One candidate at a time, G0W0@PBEsol calculations in VASP are used to find which of 11 crystals that contain sodium reaches a band gap of 5.572 eV, to within 0.300 eV. Relaxation of the structures had been done with PBEsol in advance. The candidates are listed with their known mean atomic masses:

| candidate | mean atomic mass (u) |
|---|---|
| NaF (P6_3/mmc) | 21 |
| NaYSe2 (R-3m) | 67 |
| NaPt2S3 (R-3m) | 85 |
| NaLiTa2O6 (R3) | 49 |
| Na3CaYTe4 (P-43m) | 79 |
| NaLiTiMoO6 (R3) | 27 |
| Na2CaOF2 (P4/mmm) | 23 |
| Na2TeH2O (Pm) | 32 |
| NaBH4 (P4_2/nmc) | 6 |
| NaHF2 (R-3m) | 15 |
| CsNaGeF6 (F-43m) | 38 |

Earlier results for crystals that contain sodium show that those with a higher mean atomic mass mostly have a smaller band gap. This trend, which holds for crystals that contain sodium, was used to guide the choice.

Starting with NaYSe2, a band gap of 3.010 eV is obtained.

The value falls short of the target. A lower mean atomic mass is chosen, that of NaLiTa2O6 (49 u), giving 4.921 eV.

From a straight line through the latest two points, a mean atomic mass of about 43 u is expected. CsNaGeF6 (38 u) is calculated next: 10.336 eV.

End of search, target 5.572 eV. The mean atomic mass of the wanted crystal is placed between 38 u and 49 u by the results so far and by the guiding rule. None of the remaining candidates has a mean atomic mass in this interval. Of the crystals computed, NaLiTa2O6 came closest, with 4.921 eV.